Problem: at which strain along [001] under uniaxial stress does the volume per atom of Ge2Se3S (C2) reach 28.501 Å³, within 0.030 Å³? We answer this with PBE calculations in the unnamed plane-wave code. Calculations are available only at the following settings: -1.6, -0.8, 0, +0.8 and +1.6 %.

We begin at 0 % and obtain 28.647 Å³.

Recall that stretching a crystal usually gives it more volume. The value so far being too high, the next run takes −0.8 %, and the result is 28.489 Å³. Here the result meets the target within the tolerance, and the search is complete after two runs.